### Si5Sn2Pb (Cmm2): density against biaxial strain in the (001) plane

Si5Sn2Pb (Cmm2): which biaxial strain in the (001) plane gives a density of 4.702 g/cm³, to within 0.005 g/cm³? Calculations with GFN1-xTB in tblite should answer this. Only -1, 0, +1 and +2 % can be run, and nothing else is available.

The first calculation, at +2 %, comes out at 4.665 g/cm³.

The result is too low, and stretching a crystal usually lowers its density. Moved to 0 % accordingly, which gives 4.738 g/cm³.

The last two runs, joined by a straight line, meet the target at roughly +1.0 %. Using +1 %, the nearest available, gives 4.700 g/cm³.

Inside the tolerance, so search finished. Total: three runs.